Adjusting strain along [111] under uniaxial stress to bring V3Pb (Pm-3n) to a target transverse strain

Aim of these runs: find the strain along [111] under uniaxial stress at which the transverse strain of V3Pb (Pm-3n) comes to -0.70 % within 0.08 %. Method: PBE, program: GPAW. The settings available to me are -1.6, -0.8, +0.8 and +1.6 %, and no others.

First run at -1.6 %: 0.76 %. The last result is too high, and a crystal that is stretched in one direction usually shrinks across it. I therefore chose -0.8 % as the next setting. Result: 0.38 %. Drawing a straight line through the last two results, I expect the target near +1.47 %. I run the closest setting, +1.6 %, and get -0.75 %. That is inside the tolerance, and I need no further runs.

Below is each run from the steps above, kept in the order I carried them out.

| strain (%) | transverse strain (%) |
|---|---|
| -1.6 | 0.76 |
| -0.8 | 0.38 |
| 1.6 | -0.75 |